At which biaxial strain in the (001) plane does the minimum direct gap of Na2S (antifluorite) come to 4.01 eV, to within 0.01 eV? We answer this question with PBE0@PBE calculations in GPAW 26.7.0. All structures entered the calculations in the form obtained from an earlier relaxation with PBE. Only the settings -0.5, 0, +0.5 and +1 % may be used for runs. Intermediate values are not accessible.

We begin at 0 %, which yields 4.09 eV. This is too high. With a single run the direction is not yet known, so a second run is made at +0.5 %. It gives 4.05 eV. A linear estimate from the last two results places the target near +1.00 %. We therefore run at +1 %, the nearest setting available, and obtain 4.01 eV. This lies within the tolerance of the target, and the search ends here after three runs.